Calculations with CHGNet 0.3.0 in the chgnet package are used to determine the biaxial strain in the (010) plane at which the volume per atom of SiGe (Cc) equals 21.96 Å³, within 0.02 Å³. Calculations are available only at the following settings: -3, -2, -1 and 0 %.

A first calculation at 0 % gives 22.08 Å³. It is known that stretching a crystal usually gives it more volume. As the value was too high, the search moved to -2 %, and the result was 21.79 Å³.

A linear estimate based on the last two runs points to about -0.8 %, and the nearest available setting, -1 %, yields 21.95 Å³. This lies within the tolerance of the target value, and the search ends here.